At which biaxial strain in the (001) plane the effective electron mass of NiWO4 (P2/c) reaches 0.98 mₑ, within 0.01 mₑ, is determined below by a series of r2SCAN calculations in VASP. The available runs are restricted to the settings -1.5, -0.75, 0, +0.75 and +1.5 %.

Starting at 0 %, the calculation returns 1.02 mₑ. This is above the target, and a single run does not show in which direction to move. A second run is therefore made at -0.75 %. It gives 0.98 mₑ. This meets the target within the tolerance, and the search is concluded.